At which strain along [0001] under uniaxial stress does the mean nearest-neighbour distance of Si2Ge (P3m1) come to 2.3801 Å, within 0.0010 Å? Calculations with r2SCAN in the unnamed code are used to answer this. Results can be obtained for -1, 0, +1 and +2 %, and for no setting in between or beyond.

The first run, at 0 %, gives 2.3761 Å.

So far the result is too low. It is known that stretching a crystal usually moves its atoms apart. This points to +1 % as the next setting, and it gives 2.3826 Å. None of the available settings reaches 2.3801 Å within the tolerance. The target lies between the results of the adjacent settings 0 % and +1 %, and +1 % is the closer of the two at 2.3826 Å. Linear interpolation gives an estimate of about +0.6 %.